For In4AsP3 (I2_12_12_1), the question is at which share of In replaced by Al the density reaches 4.62 g/cm³, within 0.08 g/cm³. Calculations with PBE in VASP answer it one run at a time. Only the following settings can be computed: 0, 12.5, 62.5, 87.5 and 100 %.

The first run, at 87.5 %, gives 3.00 g/cm³.

Since the result lies below the target and one run says nothing about the trend, a second run follows at 100 %. The result is 2.66 g/cm³.

If the result changed in a straight line, the target would lie at about 28 %. The run at 12.5 %, the nearest available setting, gives 4.59 g/cm³.

The target of 4.62 g/cm³ has now been reached closely enough, and the search finishes after three runs.